At what biaxial strain in the (100) plane does the mean nearest-neighbour distance of TiNbAl3IrRu4 (Amm2) reach 2.5442 Å, within 0.0008 Å? We answer this with PET-OMAD-S calculations in UPET 0.3.1. Only -2.25, -1.5, -0.75 and 0 % can be used as settings for the runs.

Starting at 0 %, we obtain 2.5566 Å. The current value is too high. As stretching a crystal usually moves its atoms apart, -1.5 % is the sensible next step, and it gives 2.5458 Å. That step went the right way but not far enough, so we moved on to -2.25 %, which gives 2.5419 Å. 2.5442 Å falls between the results for -2.25 % and -1.5 %, two adjacent settings, but neither result is within the tolerance, so no setting qualifies. The best is -1.5 %, with 2.5458 Å. A straight line between them meets the target at roughly -1.81 %.

Every run mentioned above appears in the table that follows, listed in order of calculation.

| strain (%) | mean nearest-neighbour distance (Å) |
|---|---|
| 0 | 2.5566 |
| -1.5 | 2.5458 |
| -2.25 | 2.5419 |